Which of these 11 crystals that contain gallium has a volume per atom of 10.5 Å³? We accept anything within 0.8 Å³ and check candidates one by one with PET-MAD-S 1.6+D3(BJ) calculations in UPET. The mean atomic mass is known for each crystal on the list:

```
candidate          mean atomic mass (u)
Ga2In3Sb5 (Cm)                      109
GaAl3N4 (Pm)                         26
ScGaN2 (R-3m)                        36
Al3GaAs3P (R3m)                      51
Ga2InSb3 (Imm2)                     103
AlGa6InN8 (Cm)                       42
GaInAs2 (Amm2)                       84
AlGaAg2S4 (I-4)                      55
GaTeCl (Pnnm)                        78
Al2GaInP4 (Pm)                       45
Ga8Te2Se5S (P3m1)                    77
```

To choose the next candidate, we lean on earlier results for crystals that contain gallium, which show that those with a higher mean atomic mass mostly have a larger volume per atom.

Our first choice is Ga8Te2Se5S, and we get 25.4 Å³. Too high. GaAl3N4, whose mean atomic mass is 26 u, is lower in mean atomic mass and gives 10.6 Å³. This is the one, so we stop the search here.